Task: find which of 12 films that contain cadmium has an ionisation energy of 8.2 eV, within 0.1 eV. The ionisation energy is calculated for one candidate at a time, with WC in GPAW 26.7.0. All geometries come from a prior relaxation with r2SCAN.

Earlier calculations give the band gap of each candidate:

| candidate | crystal structure | film | band gap (eV) |
|---|---|---|---|
| Cd2TeSe(100) | P4/nmm | 4.2 Å | 0.74 |
| ZnCd2SeS2(100) | I-4m2 | 8.1 Å | 1.47 |
| Cd2PCl(11-20) | R3m | 4.3 Å | 1.99 |
| CdPb2S3(100) | Immm | 4.0 Å | 1.88 |
| CdSe(10-10) | wurtzite | 7.6 Å | 1.30 |
| CdSiTeC(11-20) | R3m | 5.8 Å | 0.72 |
| CdPbAsP(010) | Cc | 4.3 Å | 0.88 |
| ZnCdSe2(11-20) | R3m | 4.1 Å | 2.32 |
| CdF2(111) | fluorite | 12.5 Å | 3.07 |
| Cd3TeSeS(100) | Imm2 | 4.4 Å | 1.63 |
| Mg3Zn2CdTe6(10-10) | P31m | 20.1 Å | 1.65 |
| ZnCdTeSe(11-20) | R3m | 4.3 Å | 2.08 |

For films that contain cadmium, earlier results show a trend: those with a larger band gap mostly have a higher ionisation energy. The search uses this. First candidate: CdPbAsP(010). Its ionisation energy is 5.2 eV. Too low, so we look for a larger band gap. CdF2(111) has 3.07 eV. It gives 8.2 eV. That matches the target of 8.2 eV. This is the crystal sought.